### Notes on strain along [0001] under uniaxial stress and the target mean nearest-neighbour distance of LuYAl2O6 (P-3m1)

Goal for LuYAl2O6 (P-3m1): find the strain along [0001] under uniaxial stress that gives a mean nearest-neighbour distance of 1.936 Å, to within 0.001 Å. Runs are done in VASP at the SCAN level. Runs can be done only at 0, +1.2, +2.4 and +3.6 %.

First run at 0 %: 1.923 Å. Current value too low. As stretching a crystal usually moves its atoms apart, +1.2 % is the setting to try now. It gives 1.929 Å. On a linear estimate the target lies at about +2.6 %. The closest setting that can be run is +2.4 %: 1.937 Å. Close enough to 1.936 Å. Stopped after three runs.